Using VASP 6.6.1 with PBEsol, runs at several values of the share of Zn replaced by Mg are made until the density of ZnAlSbTe (R3m) is within 0.050 g/cm³ of 3.985 g/cm³. Runs are available only at the following settings: 0, 33.3, 66.7 and 100 %.

The first run, at 66.7 %, gives 4.295 g/cm³. Since the result lies above the target and one run says nothing about the trend, a second run is made at 0 %. It yields 4.950 g/cm³. A linear estimate based on the last two runs suggests 98 %. Since 100 % is the nearest setting available, that is where the next run goes. It gives 3.993 g/cm³. The result lies within the tolerance, and the search is finished.